# Identifying a crystal of specified formation energy among crystals of space group I4/mcm

This search examines 13 crystals of space group I4/mcm for a formation energy of -3.2952 eV/atom, with a tolerance of 0.1000 eV/atom. Each candidate is calculated individually with SevenNet-0, using SevenNet.

The mean nearest-neighbour distance of each candidate is known from earlier calculations and is listed below.

```
candidate  mean nearest-neighbour distance (Å)
V2Co                                    2.4057
LaAlO3                                  2.0423
LuAlO3                                  1.9562
Hf2Si                                   2.7336
Na2Au                                   2.9981
ZnSnO3                                  2.0885
Cs3CoBr5                                2.9801
SrTiO3                                  2.1157
LuGaO3                                  2.0109
SrSnO3                                  2.1887
Cs3MgBr5                                3.0483
MgSnO3                                  2.0947
In2Ni                                   2.7120
```

The choice of candidates is guided by earlier results for crystals of space group I4/mcm, in which a larger mean nearest-neighbour distance mostly accompanies a higher formation energy.

SrTiO3 is calculated first. Its formation energy is -3.1846 eV/atom.

The value is above the target. A smaller mean nearest-neighbour distance is therefore sought, and ZnSnO3 (2.0885 Å) is calculated next, giving -1.2439 eV/atom.

For ZnSnO3 the result departs from the target rather than approaching it. The mean nearest-neighbour distance therefore cannot be the sole guide, and further candidates are examined. Since the result is too high, the search moves to a smaller mean nearest-neighbour distance. The candidate LuAlO3, whose mean nearest-neighbour distance is 1.9562 Å, gives -3.3021 eV/atom.

This result matches the target within the tolerance, so the crystal is the one being looked for. The search required three runs.